The formation energy of 14 crystals that contain rhenium is calculated one candidate after another with PBE in VASP, until one is within 0.09 eV/atom of −1.68 eV/atom. For each candidate, the mean nearest-neighbour distance is already known from earlier calculations and is shown in the table.

\begin{tabular}{lr}
\hline
candidate & mean nearest-neighbour distance (Å) \\
\hline
ScRe6Sn6 (P6/mmm) & 2.834 \\
AgRe (Cmmm) & 2.652 \\
ZrHfTi2Re8 (P3m1) & 2.712 \\
TaReB4 (P-6m2) & 1.939 \\
ReMo (P3m1) & 2.742 \\
TaNbRe2Si8 (P-1) & 2.634 \\
ZnRePb2O6 (Fm-3m) & 2.134 \\
BaReBi2 (I-4m2) & 3.067 \\
RuRe (CsCl type) & 2.672 \\
LuRe2SiC (Cmcm) & 2.197 \\
TiTaRe2 (P2/m) & 2.690 \\
Re3MoO12 (P4/mmm) & 1.892 \\
TiRe2Mo (Heusler) & 2.705 \\
ReW2MoO12 (P4mm) & 1.828 \\
\hline
\end{tabular}

Among crystals that contain rhenium, a larger mean nearest-neighbour distance has mostly gone together with a higher formation energy in earlier results, and the choice was made accordingly.

The first candidate is TaReB4, with a formation energy of −0.36 eV/atom.

The value exceeds the target. Next is ReW2MoO12, whose mean nearest-neighbour distance is smaller, at 1.828 Å. The result is −1.94 eV/atom.

A straight line through the last two results puts the target at a mean nearest-neighbour distance of about 1.846 Å. Of the candidates left, Re3MoO12 comes nearest, with 1.892 Å, and it gives −1.69 eV/atom.

This is the crystal being searched for, and the search ends after three runs.